The question is at which pressure the lattice parameter a of LaLuMgO4 (I4mm) comes to 3.80 Å to within 0.01 Å. It is answered by calculations with PBEsol in VASP. No setting other than 0, 3, 6, 9 and 12 GPa can be used in the runs.

An initial run at 6 GPa returns 3.76 Å. The current result is too low. It is known that pressure usually shortens the lattice parameters, so the search moves to 3 GPa, where the value is 3.78 Å.

A straight line through the last two runs reaches the target at about 0.0 GPa. The nearest available setting is 0 GPa, which gives 3.81 Å. The result agrees with the target of 3.80 Å to within the tolerance, so the search is complete after three runs.